Sought here is the biaxial strain in the (10-10) plane that gives Ta3AlC2 (P6_3/mmc) a volume per atom of 13.4 Å³ within 0.1 Å³. The values come from r2SCAN in the unnamed code. Sampling is restricted to -2.4, -1.2, 0, +1.2 and +2.4 %, with nothing in between.

At 0 %, the first run gives 13.2 Å³. So far the result is too low. Because stretching a crystal usually gives it more volume, the search turns to +1.2 %. The run there gives 13.4 Å³. The target of 13.4 Å³ is met within the tolerance, and the search is complete after two runs.